I search for the biaxial strain in the (001) plane that brings the in-plane stress of Mg2SiO4 (spinel) to 2.2 GPa ± 0.5 GPa, calculating with rigid-ion Morse in LAMMPS. Available settings: -1.6, -0.8, +0.8 and +1.6 %. Calculations at other settings are not possible.

The first run, at −0.8 %, gives −2.7 GPa. My current result is too low, and more stretching needs more tensile stress. I therefore chose +0.8 % and obtained 2.4 GPa. That is within the tolerance, so the search ends here. By interpolation, the setting for exactly 2.2 GPa is about +0.737 %.